This part of the data set asks at which biaxial strain in the (10-10) plane the minimum optical phonon frequency of LiNbO2 (P6_3/mmc) reaches 77 cm⁻¹, within 1 cm⁻¹. The answer comes from calculations with HSE06 in the unnamed code. Calculations exist at -2, -1, 0, +1 and +2 %. Settings in between were not run.

Starting at 0 %, the calculation gives 68 cm⁻¹. That is too low, but one result alone does not tell which way to move. So the next run is at +1 %, which gives 63 cm⁻¹. A linear estimate from the last two runs gives about -1.8 %. The next run is therefore at -2 %, the nearest available setting, and the result is 77 cm⁻¹. This is within the tolerance, and the search ends after three runs.